**Matching a required electron affinity within films that contain selenium**

The search covers 10 films that contain selenium and seeks an electron affinity of 4.4 eV, within 0.1 eV. The electron affinity of each candidate is calculated separately with LDA in GPAW. Before these calculations, all structures were relaxed with PBE. Earlier calculations give the band gap of each candidate, listed in the following table.

```
candidate,crystal structure,film,band gap (eV)
Cd2HgSeS2(11-20),P3m1,6.4 Å,1.20
Zn3TeSeS(010),Cm,6.1 Å,1.91
Bi2SeO2(101),I4/mmm,7.5 Å,1.58
ZnSe(110),zinc blende,10.1 Å,1.54
Be3Se2S(11-20),–,"11 Å, S at the surface",4.26
Nb2Se3(010),P2_1/m,5.2 Å,0.29
ZnHg2SeS2(11-20),P3m1,6.2 Å,1.08
Zn2Hg3Te4Se(010),Cm,9.0 Å,0.83
Mg3TeSeS(11-20),P3m1,8.6 Å,2.14
Zr2SeO3(010),–,"10 Å, Se at the surface",1.70
```

For films that contain selenium, earlier results indicate that the band gap and the electron affinity mostly move in opposite directions: a larger band gap tends to accompany a smaller value of electron affinity. The choice of candidates follows this. The calculation for Nb2Se3(010), taken first, yields 4.7 eV. Too high a value calls for a larger band gap, so Zn2Hg3Te4Se(010) (0.83 eV) follows. It gives 4.5 eV. This crystal matches the target 4.4 eV, so the search stops here after two runs.